Finding a crystal with the required minimum direct gap among crystals of four elements

Find which of 8 crystals of four elements has a minimum direct gap within 0.050 eV of 0.755 eV. Each candidate is calculated in turn, using LDA in GPAW 26.7.0. The geometries used here come from relaxations with r2SCAN.

The table gives the known mean atomic mass of each candidate.

| candidate | structure | mean atomic mass (u) |
|---|---|---|
| MgZrTiO5 | Amm2 | 30.42 |
| Sc2GaInS6 | R3 | 46.68 |
| Li2SnTeO6 | R3 | 35.62 |
| YSc4In3N8 | Pm | 45.33 |
| Sc2Ge2Te3S2 | Cm | 75.79 |
| Al2Ga4As3P3 | Pm | 54.21 |
| BaSr2Sn3O9 | P4/mmm | 54.18 |
| Zn3SiGe2N6 | C2/m | 37.79 |

In earlier results for crystals of four elements, the mean atomic mass and minimum direct gap mostly move in opposite directions, a higher mean atomic mass going with a smaller minimum direct gap. This shapes the choice.

1. First, Al2Ga4As3P3: 1.147 eV.
2. Too high, so Sc2Ge2Te3S2 is tried next, with its higher mean atomic mass of 75.79 u. Result: 0.753 eV.

This crystal therefore meets the requirement, which ends the search.